Which pressure gives Al2Cu (I4/mmm) the minimum optical phonon frequency we want

This search looks for the pressure that gives Al2Cu (I4/mmm) a minimum optical phonon frequency of 182.05 cm⁻¹, within 1.00 cm⁻¹. All runs use PBEsol in VASP. The available settings are 0, 3, 6, 9 and 12 GPa, and no others can be run.

The first result, at 0 GPa, is 168.24 cm⁻¹. The first run already used the setting at one end of the range, and the result came out too low. That leaves only the settings on one side, so the next run uses 6 GPa, which gives 182.65 cm⁻¹. This falls inside the tolerance, so the search is finished. For reference, interpolation between the runs gives about 5.75 GPa for exactly 182.05 cm⁻¹.